Goal: a density of 6.047 g/cm³, within 0.300 g/cm³, among 15 crystals of space group P4mm. The density comes from MACE-MPA-0 calculations in MACE 0.3.16, one candidate at a time.

The following table gives the known mean atomic mass for every candidate.

| candidate | mean atomic mass (u) |
|---|---|
| Y2ScAlN4 | 38 |
| LuFeBC | 63 |
| TaAlCoRh | 92 |
| In2Tl2IBr2Cl | 120 |
| Al3NiPtIr | 88 |
| YSc4BN6 | 30 |
| AlCu2Ag | 65 |
| KLaTaInO6 | 57 |
| YSc4GaN6 | 35 |
| YSc4AlN6 | 32 |
| ZrHf3C2N2 | 85 |
| K2Ca2BiAs | 74 |
| VSiGe | 51 |
| Mn5Co3NiPt | 71 |
| TaAlCoRu | 92 |

The choice is guided by earlier results for crystals of space group P4mm. In these, crystals with a higher mean atomic mass mostly also have a higher density. The first candidate is KLaTaInO6, and its density comes out as 6.718 g/cm³. Above target. The next choice is Y2ScAlN4, with a lower mean atomic mass of 38 u, giving 4.956 g/cm³. A straight line through the last two results puts the target at a mean atomic mass of about 50 u. Of those left, VSiGe comes nearest (51 u). It gives 6.140 g/cm³. This is the crystal that was looked for, so the search ends here.